We searched 8 films with (001) faces that contain arsenic for one with an ionisation energy of 4.625 eV, within 0.100 eV. Each candidate was calculated in turn with PBEsol in Quantum ESPRESSO 7.5.

The table below lists the band gap of each candidate from earlier calculations.

```
candidate      crystal structure                    film  band gap (eV)
NaAsHF5(001)                   –   8 Å, H at the surface            5.6
AgAsO2(001)                   C2                   6.3 Å            2.2
NaAsClF5(001)                  –  8 Å, Cl at the surface            3.6
NaAsF6(001)                    –   8 Å, F at the surface            5.2
Ga2AsP(001)                 C2/m                   6.7 Å            0.6
NaAsBrF5(001)                  –  8 Å, Br at the surface            2.9
CdAs(001)                   Pbca                   8.0 Å            0.7
Ca3AsN(001)                 Pnma                  13.3 Å            0.5
```

For films with (001) faces that contain arsenic, earlier results show that the ionisation energy is mostly higher where the band gap is larger. The search made use of this.

1. For NaAsClF5(001), the first candidate, the ionisation energy is 8.144 eV.
2. To lower the result, we chose CdAs(001), whose band gap is smaller (0.7 eV). This gives 4.659 eV.

This crystal meets the target of 4.625 eV, and the search ends.